Which biaxial strain in the (0001) plane gives CoO (R-3m) a density of 6.61 g/cm³, within 0.01 g/cm³? Runs with PBE in Quantum ESPRESSO are used to find it. Runs are available only at 0, +1, +2 and +3 %.

The first run, at 0 %, gives 6.74 g/cm³.

The last result was too high. The next setting was chosen on the side indicated by a known effect. That effect is that stretching a crystal usually lowers its density. With +2 %, the value is 6.60 g/cm³. This value lies close enough to the target of 6.61 g/cm³. The search is complete.